Target: a uniaxial stress of 0.597 GPa ± 0.060 GPa for SrAg2S2 (I4_1/amd). The setting varied is strain along [110] under uniaxial stress, and each run is a PBEsol calculation in CP2K 2026.2. The available settings are limited to -2, -1, +1 and +2 %.

At +1 %, the starting point, the result is 0.322 GPa.

The current value is too low, and more stretching needs more tensile stress. The search therefore continued with +2 %, which produced 0.630 GPa.

The result falls within the tolerance, which completes the search.